At what biaxial strain in the (10-10) plane does SiSn7 (P3m1) attain a volume per atom of 33.616 Å³, to within 0.050 Å³? Calculations with r2SCAN+D3(BJ)-ATM in the unnamed code are used to answer this. Within this study, a crystal can be evaluated at -0.75, 0, +0.75 and +1.5 % only.

Starting at 0 %, one obtains 32.871 Å³.

So far the value is too low. It is known that stretching a crystal usually gives it more volume. The search therefore moves to +1.5 %, and the result is 33.582 Å³. With this result inside the tolerance, the search is complete after two runs.